Target: band gap of 3.27 eV ± 0.10 eV among 11 crystals of four elements. Candidates are calculated one by one with mBEEF in VASP 6.6.1. Before the calculations, each structure was relaxed using r2SCAN.

The table lists the mean atomic mass, known beforehand, for each candidate.

| candidate | structure | mean atomic mass (u) |
|---|---|---|
| CoPtSiGe | Pmc2_1 | 88.68 |
| In5SbP2N2 | R3m | 78.58 |
| LiLaCu2P2 | P-3m1 | 55.81 |
| Ga2In2AsN3 | R3m | 60.75 |
| NaLuRhSb | P-42m | 105.66 |
| LaMgPO | R-3m | 52.55 |
| LaYV2O8 | I-4 | 38.14 |
| Cu2ZnSnS4 | P-42m | 54.93 |
| Cu2ZnSnS4 | P-42c | 54.93 |
| Ba2NbFeO6 | Fm-3m | 51.94 |
| MgGaInO4 | R3m | 38.98 |

In earlier results for crystals of four elements, mean atomic mass and band gap mostly move in opposite directions: a higher mean atomic mass goes with a smaller band gap. The next candidate is chosen on that basis.

CoPtSiGe is calculated first and gives 0.00 eV. Below target. Next is LaYV2O8, with a lower mean atomic mass of 38.14 u: 3.22 eV. This crystal matches the target within the tolerance, which ends the search after two runs.